The target is a mean nearest-neighbour distance of 2.574 Å for Ga4Bi2SbP (I-42m), with a tolerance of 0.001 Å. The setting varied is strain along [001] under uniaxial stress, and each point is calculated with PBE in CP2K 2026.2. Only 0, +1.5, +3 and +4.5 % can be used as settings for the runs.

A first calculation at 0 % returns 2.558 Å. The search moves to +3 %, because the value is too low and stretching a crystal usually moves its atoms apart. The result there is 2.568 Å. By a linear estimate, the target lies at about +4.8 %. The next run uses +4.5 %, the nearest available, and gives 2.574 Å. With the result this close to 2.574 Å, within the tolerance, no further runs are needed. The search took three runs.